The task is to find, among 11 crystals that contain tantalum, a crystal with a density of 4.4 g/cm³ to within 0.3 g/cm³. Each candidate is calculated in turn with PET-OMat-S in UPET. The candidates and their known mean atomic mass are listed below.

| candidate | mean atomic mass (u) |
|---|---|
| TaCu (C2/m) | 122 |
| TaNb2C3 (P-3m1) | 67 |
| ZrTaSiC (R3m) | 78 |
| Ta4CN (P2_1/m) | 125 |
| Hf2TiTaN4 (Cmmm) | 80 |
| TiTa5C3N3 (Imm2) | 86 |
| TaNbPt6 (P4/mmm) | 181 |
| KNaTa2S6 (P4/mmm) | 62 |
| TaWMoC2 (R3m) | 97 |
| TiTaSiGe (Pm) | 82 |
| TiTaRhRu (P4mm) | 108 |

Previous results for crystals that contain tantalum suggest that their density mostly rises with the mean atomic mass, being higher where the mean atomic mass is higher. This relation guided which candidates were tried.

We begin with ZrTaSiC, which gives 8.6 g/cm³.

The result is above the target, so KNaTa2S6, with a lower mean atomic mass of 62 u, is calculated next and gives 4.5 g/cm³.

This is the crystal that was sought, and the search ends here.